At what pressure does the lattice parameter b of CuBiH4 (Cmmm) reach 6.8477 Å, to within 0.0200 Å? We answer this with calculations using optB88-vdW in SIESTA. Only the settings 0, 2, 4 and 8 GPa can be computed. Intermediate values are not available.

We begin at 8 GPa and obtain 6.6037 Å.

Our value is too low at this stage. Since pressure usually shortens the lattice parameters, the next setting to try is 2 GPa, and it gives 6.9185 Å.

Drawing a straight line through the two most recent results, we expect the target near 3.3 GPa. We therefore run at 4 GPa, the closest setting to hand, and obtain 6.8065 Å.

Between 2 GPa and 4 GPa there are no further settings, and although their results straddle 6.8477 Å, neither is close enough. We report 4 GPa as the closest, at 6.8065 Å. Drawing a straight line between the two results, the target would be met at about 3.3 GPa.